# Finding the pressure that gives GaB3P2N2 (Amm2) a target volume per atom

I want the pressure at which the volume per atom of GaB3P2N2 (Amm2) reaches 10.532 Å³, within 0.020 Å³. I calculate it with PET-OMat-S in UPET. I can only run the calculation at 0, 1.5, 3 and 4.5 GPa.

I start at 0 GPa. It gives 10.637 Å³. I need to correct a value that is too high. Given that pressure lowers the volume per atom, the setting to try is 3 GPa. It yields 10.418 Å³. From a straight line through the last two runs: about 1.4 GPa. Next run at 1.5 GPa, the closest I can use. Result: 10.523 Å³. That is within the tolerance, so I stop here.

All runs described above are listed below in the order I made them.

| pressure (GPa) | volume per atom (Å³) |
|---|---|
| 0 | 10.637 |
| 3 | 10.418 |
| 1.5 | 10.523 |